The question considered here is which pressure gives Si7Ge (Cm) a lattice parameter a of 12.7362 Å, to within 0.0040 Å. It is answered with Tersoff calculations carried out in LAMMPS 22 Jul 2025. The set of settings at which calculations were possible is limited to 0, 0.5, 1, 1.5 and 2 GPa.

Calculated at 0 GPa, the value is 12.8034 Å. The value obtained so far is too high. Since pressure usually shortens the lattice parameters, the next run uses 0.5 GPa, which gives 12.7811 Å. A straight line through the preceding two runs meets the target at approximately 1.51 GPa. Since 1.5 GPa is the nearest setting available, the calculation is made there, giving 12.7383 Å. With this result inside the tolerance, the search is complete after three runs.